**Adjusting pressure to reach a chosen band gap for Sc2GaIn2N5 (R3m)**

We want the pressure that brings the band gap of Sc2GaIn2N5 (R3m) to 2.276 eV, give or take 0.009 eV. Calculations with SCAN, run in VASP 6.6.1, are used to find it. The crystal structures had been relaxed beforehand with PBEsol. Runs can only be done at 0, 5, 10 and 20 GPa. Nothing in between is available.

A first calculation at 10 GPa comes out at 2.253 eV.

That is too low, and one run does not show which way to go, so a second run is made at 0 GPa. It gives 2.180 eV.

Moving that way took us away from the target. At 20 GPa, on the other side, the result is 2.297 eV.

No setting hits the target. 10 GPa and 20 GPa are neighbours and 2.276 eV lies between their results, but neither is within the tolerance. Closest is 20 GPa at 2.297 eV. A straight line between the two reaches 2.276 eV at about 15.2 GPa.